Matching of a target minimum direct gap within a set of crystals that contain indium

The task is to identify which of 15 crystals that contain indium has a minimum direct gap of 2.31 eV within 0.06 eV. Candidates are calculated one after another with PBEsol, using GPAW.

Earlier calculations provide the volume per atom of every candidate, as summarised in the table below.

| candidate | structure | volume per atom (Å³) |
|---|---|---|
| InTl2Cl3 | Cmmm | 26.3 |
| InAlN2 | R-3m | 10.4 |
| Sc3AlIn2N6 | C2/m | 11.1 |
| Al5InN6 | C2/m | 9.1 |
| AlInAs2 | I-42d | 25.3 |
| InTl2I3 | Cmmm | 34.9 |
| Al2InAsP2 | I-4m2 | 22.8 |
| GaInAsP | Pmm2 | 24.1 |
| ScAlInN3 | Imm2 | 10.7 |
| CsInP2S6 | Imm2 | 26.4 |
| In2O3 | R-3 | 13.4 |
| LaSc4InN6 | C2/m | 12.6 |
| Sc2Al2InN5 | Immm | 10.4 |
| In2IBr | Amm2 | 32.3 |
| InTl2BiF6 | Fm-3m | 20.7 |

For crystals that contain indium, a larger volume per atom has been found in earlier results to go mostly with a smaller minimum direct gap, and the selection was guided accordingly.

For InTl2I3, the first candidate, the minimum direct gap is calculated to be 1.21 eV. With the result below the target, InTl2BiF6 is selected next for its smaller volume per atom of 20.7 Å³. This yields 1.32 eV. A crystal with a smaller volume per atom is required because the result lies below the target. Al5InN6, with a volume per atom of 9.1 Å³, is calculated next and gives 3.31 eV. A straight line through the last two results places the target at a volume per atom of about 14.9 Å³. Of the remaining candidates, In2O3 (13.4 Å³) comes closest and gives 1.21 eV. The straight line through the latest two results reaches the target near a volume per atom of 11.1 Å³. Sc3AlIn2N6, whose volume per atom of 11.1 Å³ is the closest of the remaining candidates, is calculated next and gives 1.32 eV. This result is too low, so a crystal with a smaller volume per atom is taken next: InAlN2, with a volume per atom of 10.4 Å³. It gives 2.30 eV. As this value lies within the tolerance of the target, the search among the crystals was concluded with this candidate.